# Dependence of the mean nearest-neighbour distance of ZrHf2CN2 (C2) on the biaxial strain in the (001) plane

To find the biaxial strain in the (001) plane for which the mean nearest-neighbour distance of ZrHf2CN2 (C2) is 2.2529 Å (within 0.0020 Å), I ran a series of PBE calculations in VASP. Only -2.4, -1.2, 0, +1.2 and +2.4 % can be used as settings.

A first run at -1.2 % results in 2.2637 Å.

I found the value to be too high. As stretching a crystal usually moves its atoms apart, the next setting to try was -2.4 %, and it gave 2.2535 Å. That is close enough to the target of 2.2529 Å, and no further runs were needed.